We have 10 crystals that contain barium. We want one whose mean nearest-neighbour distance is 2.06 Å, give or take 0.04 Å. Candidates are calculated one by one with LDA in the unnamed code. The table below gives the known mean atomic mass of each candidate.

| candidate | mean atomic mass (u) |
|---|---|
| Ba2Ge2Te3Se3 (Cm) | 104 |
| BaCaTiRuO6 (Pmmm) | 42 |
| BaS2 (C2/c) | 67 |
| Ba4Se3S5 (P1) | 79 |
| Ba2ZrTiO6 (P4mm) | 51 |
| BaGe (Cmcm) | 105 |
| BaGe (P6_3/mmc) | 105 |
| BaGe2Sn (Cmcm) | 100 |
| BaI2 (Pnma) | 130 |
| BaBiAsO6 (P312) | 57 |

For crystals that contain barium, earlier results link mean atomic mass and mean nearest-neighbour distance. Where the mean atomic mass is higher, the mean nearest-neighbour distance is mostly larger too. That steers the search.

1. BaGe (P6_3/mmc) comes first. Its mean nearest-neighbour distance is 3.16 Å.
2. The result is above the target. We move to BaCaTiRuO6, with a lower mean atomic mass of 42 u. Its result is 2.08 Å.

So this crystal is the one sought. We stop here.